Screening crystals with the zinc-blende structure for a target density

The task is to identify, among 11 crystals with the zinc-blende structure, a crystal whose density equals 3.7 g/cm³ within 0.2 g/cm³. Calculations are performed with PBE in the unnamed code for one candidate at a time. For every candidate the mean atomic mass is known in advance, and it is given in the table below.

```
candidate	mean atomic mass (u)
BeI	68.0
BeS	20.5
SiC	20.0
BeSe	44.0
LiBe	8.0
InN	64.4
CsAg	120.4
AuBi	203.0
AlNi	42.8
NaF	21.0
BeTe	68.3
```

For crystals with the zinc-blende structure, earlier results indicate that a higher mean atomic mass mostly comes with a higher density, so the next candidate is picked accordingly.

The calculation for BeTe, the first candidate, yields 5.0 g/cm³. This is too high, so the next candidate should have a lower mean atomic mass. We choose AlNi, whose mean atomic mass is 42.8 u, and obtain 3.7 g/cm³. With this value inside the tolerance, the crystal sought has been found, and the search ends after two runs.